The task is to identify which of 12 crystals that contain tin has a maximum zone-centre phonon frequency without LO shift of 1509.36 cm⁻¹, within 50.00 cm⁻¹. The maximum zone-centre phonon frequency without LO shift is calculated with PET-MAD-S 1.6 in UPET, one candidate at a time.

For all candidates, the mean atomic mass is available in advance, as shown below.

```
candidate            mean atomic mass (u)
GeSn3C6 (Cm)                        50.08
InAgSn (R3m)                       113.80
Sn2Pb3Te3Se2 (I4mm)                139.98
SiSn (P-3m1)                        73.40
SnPbTeS (C2/m)                     121.39
K2SnI4BrCl (I4mm)                   91.10
Cd2SnPb2S5 (R3m)                    91.82
CsSnBrCl2 (P4/mmm)                  80.48
SnPb2C3 (Imm2)                      94.86
Si6Ge9Sn (P3m1)                     58.81
Cd2SnTeSe2 (Imm2)                  104.85
ZnSn2H6 (I4/mmm)                    34.32
```

In earlier results for crystals that contain tin, the crystals with a higher mean atomic mass mostly have a lower maximum zone-centre phonon frequency without LO shift. The search makes use of this. SnPb2C3 is calculated first. Its maximum zone-centre phonon frequency without LO shift is 585.13 cm⁻¹. As the result falls short of the target, the next candidate should have a lower mean atomic mass. GeSn3C6, at 50.08 u, is chosen and yields 1260.57 cm⁻¹. Since the result is too low, the search moves to a lower mean atomic mass. The candidate ZnSn2H6, whose mean atomic mass is 34.32 u, gives 1543.93 cm⁻¹. It is thus the crystal that was sought, and the search ends here.